## Target mean nearest-neighbour distance for Cd4Te2SeS (R3m): search over the thickness of a film with (11-20) faces

For Cd4Te2SeS (R3m), the thickness of a film with (11-20) faces is to be found at which the mean nearest-neighbour distance comes to 2.6136 Å, with a tolerance of 0.0020 Å. The runs are done with r2SCAN in VASP. Runs may be carried out at 4.4, 6.6, 8.8 and 11 Å, and at no other settings.

A starting run at 6.6 Å yields 2.6387 Å. The value is too high. Since the direction is not yet known, 8.8 Å is tried next, and 2.6406 Å is obtained. The search is turned around to 4.4 Å, on the other side. This gives 2.6135 Å. The result lies close enough to the target, and no further runs are needed. In total, three runs were made.

The table below lists every run described above, in the order in which it was performed.

```
thickness (Å)	mean nearest-neighbour distance (Å)
6.6	2.6387
8.8	2.6406
4.4	2.6135
```